We had 14 crystals of space group Cm that contain oxygen and wanted one with a minimum direct gap of 3.92 eV, give or take 0.09 eV. Each candidate took its own optB88-vdW calculation in VASP 6.6.1, one after the other. The geometries came from an earlier relaxation with r2SCAN. The mean atomic mass of every candidate was already known and was listed as follows.

| candidate | mean atomic mass (u) |
|---|---|
| NbAl2SbO8 | 33 |
| Y2HfTiO7 | 47 |
| YScO3 | 36 |
| Ga2SiGeO7 | 32 |
| Ta3NbO10 | 57 |
| NbIn2SbO8 | 48 |
| In2SiGeO7 | 40 |
| Sc2SiGeO7 | 28 |
| ScInO3 | 42 |
| Sc2AlGaO6 | 28 |
| Al2SiGeO7 | 24 |
| ScGaO3 | 33 |
| La2SiGeO7 | 45 |
| ScAlO3 | 24 |

Among crystals of space group Cm that contain oxygen, earlier results showed a higher mean atomic mass mostly going with a smaller minimum direct gap, and that guided which candidate we picked. We started with ScInO3, which gave 2.58 eV. That was too low, so the next crystal had a lower mean atomic mass. It was Al2SiGeO7, with 24 u, and it gave 3.90 eV. That result met the target, and we were done after two runs.